### Finding the share of Se replaced by Te that gives GeSnSe4 (single layer) the wanted lattice parameter a

Question: at which share of Se replaced by Te does GeSnSe4 (single layer) reach a lattice parameter a of 3.9266 Å, to within 0.0060 Å? The answer comes from MACE-MPA-0 calculations run in MACE. Keep in mind that results exist only at 0, 12.5, 62.5, 75 and 100 %.

The first run, at 0 %, gives 3.7537 Å.

At the end of the range, the first run gave a value that is too low. That leaves settings on one side only. Next is 12.5 %, which gives 3.7866 Å.

The last two points, joined by a straight line, hit the target at about 66 %. At 62.5 %, the nearest setting on offer, the result is 3.9150 Å.

Still short of the target, though moving the right way. Going on to 75 % gives 3.9473 Å.

The search ends without a match. The target of 3.9266 Å falls between the results for 62.5 % and 75 %, two neighbouring settings, and neither comes close enough. The nearest is 62.5 % at 3.9150 Å, and a linear estimate puts the target at about 67 %.